The aim is to determine the pressure for which Ru (hcp) attains a lattice parameter a of 2.6722 Å, within a tolerance of 0.0010 Å. The calculations are carried out in VASP with PBEsol. Calculations are available only at the following settings: 0, 2.5, 5, 7.5 and 10 GPa.

Starting at 0 GPa, the value obtained is 2.6920 Å.

So far the result is too high. It is known that pressure usually shortens the lattice parameters. The search therefore moves to 5 GPa, which yields 2.6791 Å.

From the last two runs, a linear estimate puts the target at about 7.7 GPa. Of the settings available, 7.5 GPa lies closest, and there the result is 2.6729 Å.

With this result inside the tolerance, the search is complete after three runs.